# Setting the minimum optical phonon frequency of GeSnO4 (I-4m2) by strain along [001] under uniaxial stress

We looked for the strain along [001] under uniaxial stress that brings the minimum optical phonon frequency of GeSnO4 (I-4m2) to 139 cm⁻¹ (tolerance 1 cm⁻¹), calculating with PET-OMAD-S in UPET. We can carry out calculations at -1.2, 0, +1.2 and +2.4 %, and at no other settings.

The first run, at 0 %, gives 145 cm⁻¹. The value is above the target. With only one point the direction is unclear, so a second run at -1.2 % was made, giving 140 cm⁻¹. This is close enough to 139 cm⁻¹, and the search ends after two runs.